The question addressed here is which of 12 crystals that contain tin has a transverse speed of sound of 1.3 km/s, within 0.1 km/s. The transverse speed of sound is calculated with PET-OMAD-S in UPET 0.3.1, one candidate at a time.

Earlier calculations provide the mean nearest-neighbour distance for each candidate, as given in the following table.

| candidate | structure | mean nearest-neighbour distance (Å) |
|---|---|---|
| Sn4TeSe2S | C2/m | 2.95 |
| SnSiO4 | I4_1md | 1.81 |
| Si3Sn5 | P-43m | 2.64 |
| SiSn2Pb5 | R3m | 2.82 |
| Na2AuSn | F-43m | 3.00 |
| LuRu2Sn | Heusler | 2.80 |
| Ba2Ge5Sn | Amm2 | 2.85 |
| Mg3Sn | Cu3Au type | 3.13 |
| MgAl4SnN6 | Cm | 1.91 |
| LiInSn | half-Heusler | 2.89 |
| Si2SnC3 | Cmc2_1 | 1.93 |
| Si2GeSn | Fmm2 | 2.44 |

The choice is guided by earlier results for crystals that contain tin, in which those with a larger mean nearest-neighbour distance mostly have a lower transverse speed of sound. Starting with SnSiO4, the calculation gives a transverse speed of sound of 4.1 km/s. The result lies above the target. Moving to a larger mean nearest-neighbour distance, the next candidate is SiSn2Pb5, at 2.82 Å, and it gives 1.3 km/s. The result matches the target of 1.3 km/s, so this is the crystal that was looked for.